**Finding the biaxial strain in the (001) plane that gives Zn3SeS2 (I-4m2) the wanted volume per atom**

At which biaxial strain in the (001) plane does the volume per atom of Zn3SeS2 (I-4m2) come to 20.06 Å³, within 0.01 Å³? Calculations with PET-OMAD-S in UPET 0.3.1 answer this. The settings that can be run are -1.5, -1, -0.5 and 0 %, and nothing in between.

The search begins at 0 %, which gives 20.23 Å³. So far the result is too high, and it is known that stretching a crystal usually gives it more volume. The search therefore continues with -0.5 % and obtains 20.15 Å³. The last two runs, joined by a straight line, point to about -1.06 %. At -1 %, the nearest setting available, the result is 20.06 Å³. This result lies within the tolerance, and the search ends here.